Locating the strain along [0001] under uniaxial stress at which CoPt (R-3m) attains a prescribed density

For CoPt (R-3m), the aim is to find the strain along [0001] under uniaxial stress at which the density comes to 16.493 g/cm³ within 0.020 g/cm³. Calculations with PBEsol, carried out in VASP 6.6.1, settle the matter. At our disposal are runs at the settings -4.5, -3, -1.5 and 0 % and at no others, and it is within this set that the answer has to be found.

The first run, at 0 %, gives 16.161 g/cm³. It is known that stretching a crystal usually lowers its density. With the current value too low, this fixes the side on which the search must continue, and the run with -3 % returned 16.405 g/cm³. Drawing a straight line through the last two points, one expects the target near -4.1 %. The run at -4.5 %, the nearest setting to this, yields 16.500 g/cm³. This meets the target 16.493 g/cm³ within the tolerance, which concludes the search after three runs.

The table below summarises the full sequence of runs just described, from the first to the last.

| strain (%) | density (g/cm³) |
|---|---|
| 0 | 16.161 |
| -3 | 16.405 |
| -4.5 | 16.500 |